Calculations with PET-OMat-S in UPET are used to find the strain along [100] under uniaxial stress at which TiO2 (Pnma) has a volume per atom of 17.13 Å³, to within 0.01 Å³. Calculations are available for 0, +0.5, +1 and +1.5 % only.

At +1.5 %, the first run yields 17.20 Å³. It is known that stretching a crystal usually gives it more volume. As the current value is too high, +0.5 % is run next and gives 17.13 Å³. The target is thus met within the tolerance after two runs.